### Biaxial strain in the (001) plane as a means of setting the mean nearest-neighbour distance of K2CuSb (Cmcm)

The aim here is to find the biaxial strain in the (001) plane for which K2CuSb (Cmcm) has a mean nearest-neighbour distance of 3.041 Å, within 0.004 Å, using PBE calculations in VASP 6.6.1. Runs are limited to -2, -1, 0, +1 and +2 %, and no intermediate settings are available.

The initial calculation at 0 % yields 3.061 Å.

So far the value is too high. It is known that stretching a crystal usually moves its atoms apart. The search therefore moves to −2 %, which gives 3.021 Å.

The last two results define a straight line that meets the target at about −1.0 %. At −1 %, the nearest setting available, the value is 3.042 Å.

The target value is thus reached within the tolerance, and the search ends at this point.